This memo tracks a search on ZrTiMn2O6 (R3). The biaxial strain in the (0001) plane is varied until the density is 4.959 g/cm³ within 0.009 g/cm³. All runs use PBEsol in Quantum ESPRESSO. The run grid is fixed at 0, +1.2, +2.4 and +3.6 %. Points between these settings cannot be run.

Run 1 at +1.2 % gives 5.026 g/cm³.
It is known that stretching a crystal usually lowers its density. The value is too high, so +3.6 % is the next setting. It gives 4.903 g/cm³.
By a straight line through the last two results, the target lies at about +2.5 %. Closest setting: +2.4 %. It gives 4.965 g/cm³.
That meets the target of 4.959 g/cm³ within the tolerance. No further runs are needed.